### A screen of crystals of two elements by transverse speed of sound

To find a crystal with a transverse speed of sound of 2.586 km/s, within 0.040 km/s, candidates from a set of 10 crystals of two elements are calculated one by one. The calculations use PBE in Quantum ESPRESSO.

Earlier calculations give the volume per atom for every candidate, as shown in the following table.

<table>
<tr><th>candidate</th><th>structure</th><th>volume per atom (Å³)</th></tr>
<tr><td>YAu</td><td>CsCl type</td><td>23.39</td></tr>
<tr><td>AlRh</td><td>CsCl type</td><td>13.53</td></tr>
<tr><td>VRu</td><td>CsCl type</td><td>13.58</td></tr>
<tr><td>CaTe</td><td>rock salt</td><td>32.66</td></tr>
<tr><td>FeMo</td><td>CsCl type</td><td>13.64</td></tr>
<tr><td>SiGe3</td><td>P-4m2</td><td>22.84</td></tr>
<tr><td>InP</td><td>zinc blende</td><td>26.48</td></tr>
<tr><td>TiAs</td><td>rock salt</td><td>17.45</td></tr>
<tr><td>RuAs2</td><td>Pnnm</td><td>17.23</td></tr>
<tr><td>GaAs</td><td>wurtzite</td><td>23.80</td></tr>
</table>

Within crystals of two elements, previous results show an opposite trend between the two properties: as the volume per atom increases, the transverse speed of sound mostly decreases. The next candidate is chosen with this in mind. SiGe3 is calculated first, with a result of 3.381 km/s. The last result is too high, so a crystal with a larger volume per atom is next: CaTe, whose volume per atom is 32.66 Å³. It gives 2.362 km/s. That is below the target. The next candidate therefore has a smaller volume per atom: InP, at 26.48 Å³, which gives 2.613 km/s. With this result the search is complete. It took three runs in total.